## Picking out a crystal of wanted band gap from crystals of three elements

Which of 16 crystals of three elements has a band gap of 3.25 eV, within 0.20 eV? We calculate the band gap one candidate at a time with mTASK in VASP. Structural relaxation was done separately, with PBEsol. The candidates and their known mean atomic masses are as follows.

| candidate | mean atomic mass (u) |
|---|---|
| ZrHfO4 (P2_1/m) | 55.6 |
| LaNbSe4 (C2/c) | 91.3 |
| ZnMoO3 (R-3) | 41.9 |
| LaNbS4 (C2/c) | 60.0 |
| CdZnS2 (P3m1) | 60.5 |
| Al2PtMo (P4/mmm) | 86.2 |
| HfZnO3 (R-3) | 58.4 |
| InAgSe2 (R-3m) | 95.2 |
| NaLiO2 (Cmcm) | 15.5 |
| AgGaS2 (I-42d) | 60.4 |
| Na6SeS2 (I4/mmm) | 31.2 |
| Ga2HgSe2 (R-3m) | 99.6 |
| Al2PtW (P4/mmm) | 108.2 |
| Ti2CoPd (Pmma) | 65.3 |
| InAgS2 (R-3m) | 71.7 |
| HfSnO4 (P2_1/m) | 60.2 |

Earlier results for crystals of three elements show that those with a higher mean atomic mass mostly have a smaller band gap. This guides the choice of candidates.

1. We start with Al2PtMo, which gives 0.00 eV.
2. The value lies below the target. Next is ZrHfO4, whose mean atomic mass of 55.6 u is lower, and it gives 6.10 eV.
3. The linear estimate from the last two results is a mean atomic mass of about 69.9 u. InAgS2, with 71.7 u, is nearest among those left and gives 0.48 eV.
4. A linear estimate based on the last two results gives a mean atomic mass of about 63.8 u. Of the remaining crystals, Ti2CoPd is closest at 65.3 u, and its result is 0.00 eV.
5. With Ti2CoPd, the value moved away from the target despite the rule of thumb. Since mean atomic mass does not settle it alone, the search continues. With the result too low, we turn to HfZnO3, which has a lower mean atomic mass (58.4 u). Result: 6.07 eV.
6. A straight line through the last two results puts the target at a mean atomic mass of about 61.6 u. Of the candidates left, CdZnS2 comes nearest with 60.5 u, and it gives 3.31 eV.

With this result, the crystal that was looked for is found after six runs.